Band gap of MnSe (R-3m) as a function of biaxial strain in the (0001) plane

The biaxial strain in the (0001) plane at which the band gap of MnSe (R-3m) comes to 2.611 eV, within 0.020 eV, is sought. Calculations were performed with HSE06 in the unnamed plane-wave code. The structures used here were obtained beforehand by relaxation with PBE. No settings other than -2, -1, 0, +1 and +2 % were considered in the calculations.

The first run, at −2 %, gives 2.239 eV. A value that was too low was obtained in the first run, which used one of the two extreme settings. The remaining candidates all lay on one side, and 0 % was taken next. The result was 2.505 eV.

The target is estimated at about +0.8 % by a straight line through the two latest runs. The nearest setting that can be used is +1 %, and it gives 2.570 eV. A straight line through the last two runs reaches the target at about +1.6 %. The nearest available setting is +2 %, which gives 2.610 eV. The target 2.611 eV is thereby reached within the tolerance, and no further runs were made.